**Volume per atom of BN (Fmm2) as a function of share of N replaced by P**

For BN (Fmm2), the share of N replaced by P is varied until the volume per atom lies within 0.400 Å³ of 12.344 Å³. The volume per atom at each setting is calculated with rev-vdW-DF2 in Quantum ESPRESSO 7.5. Runs are available only at 0, 25, 50, 75 and 100 %.

Run 1 at 25 %: 10.808 Å³.

Below target. A second point at 50 % is needed to see the direction and gives 12.285 Å³.

This meets the target of 12.344 Å³ within the allowed deviation. No further runs are needed.